### Search for the share of P replaced by As that yields a specified lattice parameter a in Al2Ga3P5 (Cm)

The aim is to identify the share of P replaced by As for which the lattice parameter a of Al2Ga3P5 (Cm) equals 13.025 Å to within 0.030 Å. This is addressed by calculations with GPAW 26.7.0 at the PBE+D3(BJ) level. Runs are possible at 0, 40, 60, 80 and 100 % only, and no other settings were considered.

The initial run is performed at 0 % and gives 12.838 Å. With the first run placed at the extreme setting and its value too low, all remaining candidates lay on one side. Of these, 40 % was calculated next and yielded 13.030 Å. This result meets the target within the tolerance. The search was accordingly concluded, two runs having been made in all.